Minimum direct gap across sheets that contain tin and the search for a target value

We want to find, among 12 sheets that contain tin, one with a minimum direct gap of 1.16 eV, give or take 0.03 eV. I calculate the minimum direct gap with PBEsol in GPAW for one candidate after the other. The table below lists the mean nearest-neighbour distance for each candidate, taken from earlier calculations.

\begin{tabular}{lr}
\hline
candidate & mean nearest-neighbour distance (Å) \\
\hline
CdGeSn2O4 & 2.09 \\
ScSnSbSe4 & 2.77 \\
SnPbTe2 & 2.93 \\
ScSnSbTe4 & 2.92 \\
ZrSn2S6 & 2.55 \\
Ge5SnSe3S3 & 2.46 \\
ScSnSbS4 & 2.66 \\
MgSnO2 & 2.05 \\
SnS & 2.56 \\
Sn4BrN4Cl3 & 2.29 \\
Hf2Sn2Se5S3 & 2.59 \\
GeSnS2 & 2.46 \\
\hline
\end{tabular}

The choice was guided by earlier results for sheets that contain tin, where those with a larger mean nearest-neighbour distance mostly had a smaller minimum direct gap. First came ScSnSbTe4. Its minimum direct gap came out at 0.55 eV. That is too low, so the next candidate has a smaller mean nearest-neighbour distance: ScSnSbS4, with 2.66 Å. It gave 1.00 eV. The linear estimate from the last two results is a mean nearest-neighbour distance of about 2.57 Å. The remaining candidate nearest to that is SnS, at 2.56 Å, and it gave 1.29 eV. A straight line through the last two results puts the target at a mean nearest-neighbour distance of about 2.60 Å. Of the candidates left, Hf2Sn2Se5S3 comes nearest, at 2.59 Å, and it gave 1.16 eV. Since that is close enough to 1.16 eV, this crystal is the one the search was meant to find, and the search ends after four runs.